Which of these 11 crystals of three elements has a minimum direct gap of 0.67 eV, to within 0.06 eV? To find out, we calculate the minimum direct gap for one candidate at a time, using optB86b-vdW in VASP. The atomic positions and cell shapes come from an earlier relaxation with PBEsol.

For each candidate, the mean atomic mass is already available. The table below lists it.

```
candidate           mean atomic mass (u)
ZnIn2O4 (spinel)                    51.3
GeSnTe2 (Cm)                       111.6
LuIn3C3 (P6_3/mmc)                  79.4
Lu3InN4 (I4/mmm)                    87.0
Al2InSb3 (P3m1)                     89.0
YGaN2 (R-3m)                        46.7
Sc4AlN5 (C2/m)                      27.7
AlGaS3 (R-3)                        38.6
Cd2SeS (P3m1)                       84.0
Hg3Pb2Se5 (I-4m2)                  141.1
Tl3Br2Cl (P-6m2)                   134.7
```

Let us use what is already known about crystals of three elements. For these crystals, earlier results show that a higher mean atomic mass mostly comes with a smaller minimum direct gap, and this helps us decide which candidate to try.

1. Our first choice is ZnIn2O4, and the calculation gives 1.36 eV.
2. Since the value exceeds the target, the next candidate should have a higher mean atomic mass. The calculation for Al2InSb3, whose mean atomic mass is 89.0 u, gives 0.55 eV.
3. From a straight line through the two most recent results, we aim for a mean atomic mass of about 83.4 u. The nearest candidate left is Cd2SeS, at 84.0 u, and the calculation gives 0.70 eV.

We can stop here: this crystal meets the target of 0.67 eV.